## Screening crystals that contain tin by minimum direct gap

Which of 13 crystals that contain tin has a minimum direct gap of 1.78 eV, within 0.07 eV? Minimum direct gap is calculated one candidate at a time with LDA in FLEUR MaX-R8.1. Before these runs, each structure was relaxed with r2SCAN+D3(BJ). Each candidate with its known mean atomic mass:

| candidate | structure | mean atomic mass (u) |
|---|---|---|
| HfSnS4 | P-3m1 | 70.9 |
| Sn3Se2S4 | P-1 | 71.4 |
| GeSn2Se6 | P-31m | 87.1 |
| MgSnO2 | P4/nmm | 43.8 |
| MgSn3O4 | P4mm | 55.6 |
| SnS2 | P6_3mc | 60.9 |
| MgSnO2 | P4mm | 43.8 |
| TiSn3Se4S4 | P-3m1 | 70.7 |
| SnO | Cmce | 67.4 |
| MgSnO2 | P2_1/m | 43.8 |
| ZrSn3S8 | P2/m | 58.7 |
| GeSn3Se8 | P-3m1 | 88.4 |
| Sn3Se2S4 | C2/m | 71.4 |

For crystals that contain tin, earlier results link a higher mean atomic mass mostly to a smaller minimum direct gap, which guides the next choice.

1. TiSn3Se4S4 first: 0.26 eV.
2. The value lies below the target, and a candidate with a lower mean atomic mass is taken: MgSnO2 (P4/nmm) (43.8 u), which gives 1.74 eV.

It is within tolerance, so this is the crystal sought.